At which biaxial strain in the (0001) plane does the strain normal to the plane of MoSe2 (P6_3/mmc) come to −0.4 %, within a tolerance of 0.1 %? To answer this, a series of LDA calculations was run in Quantum ESPRESSO. Calculations are available only at -2, -1, +1 and +2 %, so the answer can be given only in terms of these settings.

The search begins at −2 %, where the calculation yields 1.0 %.

The value obtained so far is too high, and since a crystal that is stretched in a plane usually gets thinner across it, the next run was placed at +1 %, which gave −0.5 %. With this value inside the tolerance, the search is complete, having taken two runs in total.